The target is a density of 6.268 g/cm³ for HfSi2SnO8 (I-4m2), with a tolerance of 0.010 g/cm³. The biaxial strain in the (110) plane is varied between runs, each calculated with PBEsol in ABINIT. At settings other than -2, -1, 0, +1 and +2 %, no runs could be done.

At 0 %, the first calculation yields 6.222 g/cm³. The current result is too low, and stretching a crystal usually lowers its density. This fixes the side on which the next setting is chosen. At -2 % the calculation gives 6.325 g/cm³. Drawing a straight line through the two most recent results gives an estimate of about -0.9 %. At the nearest available setting, -1 %, the value is 6.273 g/cm³. The result therefore agrees with the target of 6.268 g/cm³ within the tolerance, and no further run is needed.

For reference, the complete sequence of runs is given below.

| strain (%) | density (g/cm³) |
|---|---|
| 0 | 6.222 |
| -2 | 6.325 |
| -1 | 6.273 |